Matching a target elastic constant C44 among crystals that contain cadmium

The question is which of 12 crystals that contain cadmium has an elastic constant C44 of 34 GPa, to within 1 GPa. We answer it with PET-OMat-S calculations in UPET 0.3.1, one candidate at a time. For each candidate, the volume per atom is known from earlier calculations and appears in the table below.

```
candidate            volume per atom (Å³)
Cd2BiAsSe6 (P31m)                    27.1
CdPb3S4 (R-3m)                       25.4
CdHgS2 (R3m)                         26.5
Cd4SnSe3S2 (R-3m)                    23.4
Cd4SnSe5 (R-3m)                      24.6
ErYCdAg (F-43m)                      24.9
LiCdAuSn (F-43m)                     19.9
AlInCdO4 (R3m)                       12.7
Be4CdSe3S2 (I-4m2)                   18.2
Cd3SnTe2S2 (P4/mmm)                  26.2
Cd2HgS3 (P3m1)                       26.4
MnCdAsCl (R3m)                       27.7
```

In earlier results for crystals that contain cadmium, the elastic constant C44 is mostly lower where the volume per atom is larger. This guides which candidate we examine next.

The first candidate, LiCdAuSn, gives 16 GPa.

Since the result is too low, the next candidate has a smaller volume per atom. For AlInCdO4 (12.7 Å³), we obtain 34 GPa.

This crystal is the one sought, and the search ends.